Among 12 sheets that contain bismuth, the aim is one with an ionisation energy of 5.216 eV, give or take 0.080 eV. The ionisation energy is calculated with PBE+D3(BJ) in Quantum ESPRESSO for one candidate after another. Previous calculations supply the band gap for all of the candidates, collected here.

```
candidate,form,band gap (eV)
Bi2Sb4Te3Se6,single layer,0.9
BiSb3Te2Se4,2 layers,0.5
Bi2Te2Se,"parallel, Te over Se",0.5
BiSbS2I2,2 layers,1.6
Bi3SbTe6,2 layers,0.5
Bi2Se2S,"parallel, Se over Bi",0.6
CdBiClO2,single layer,3.2
SrBi2O4,single layer,3.0
Al2Cu2Bi2S3Cl8,2 layers,1.3
Bi2Sb4Te6Se3,2 layers,0.5
LiBiCl4,single layer,2.9
Bi2S3,"parallel, S over S",1.0
```

Earlier results for sheets that contain bismuth show that those with a larger band gap mostly have a higher ionisation energy as well, which helps guide the choice.

Starting with Bi2Sb4Te3Se6, the calculation gives 5.499 eV.

Above the target, then. Next in line is Bi2Se2S, chosen for its smaller band gap of 0.6 eV, and it gives 5.651 eV.

The rule of thumb fails for Bi2Se2S, whose result moves away from the target. Something besides band gap matters, so more candidates follow. Since the value is above the target, BiSb3Te2Se4 follows, its band gap of 0.5 eV being smaller. It returns 5.195 eV.

That matches the target of 5.216 eV, so this crystal is the one sought.